This memo sets out a search among 15 crystals that contain tungsten for a mean nearest-neighbour distance of 1.9346 Å within 0.0300 Å, calculating one candidate at a time with PET-OMat-S in UPET 0.3.1. The candidates and their known mean atomic masses are listed below.

```
candidate  structure  mean atomic mass (u)
Ta2WMoP4          Pm                 95.70
HfFe4W        P6_3mc                 97.62
HfTa2WSi4         Pm                104.57
ReW3            R-3m                184.43
W2Si3Ge         Amm2                 87.43
TiTaWC3         C2/m                 74.78
WSiGe         P4/mmm                 94.85
TiNiWMo        F-43m                 96.59
ZrTi2WC4        R-3m                 52.36
ZrWN2          P-6m2                 75.77
WSn2          P6_222                140.42
ZrWSi          P-62m                101.05
LuWO4           Cmmm                 70.47
WTeO6           Cmmm                 50.93
TaNbW2CN3       P4mm                 86.95
```

Among crystals that contain tungsten, a higher mean atomic mass has generally gone with a larger mean nearest-neighbour distance in earlier results, and the search is steered accordingly. First candidate: TiTaWC3, giving a mean nearest-neighbour distance of 2.1850 Å. The value exceeds the target. We therefore moved to ZrTi2WC4, whose mean atomic mass is lower at 52.36 u, and obtained 2.2029 Å. ZrTi2WC4 went the wrong way, against the expected trend. Evidently the mean atomic mass does not decide the matter alone. Being too high, this points towards a lower mean atomic mass. The candidate WTeO6, with a mean atomic mass of 50.93 u, gives 1.9213 Å. That identifies the crystal sought. The search is complete after three runs.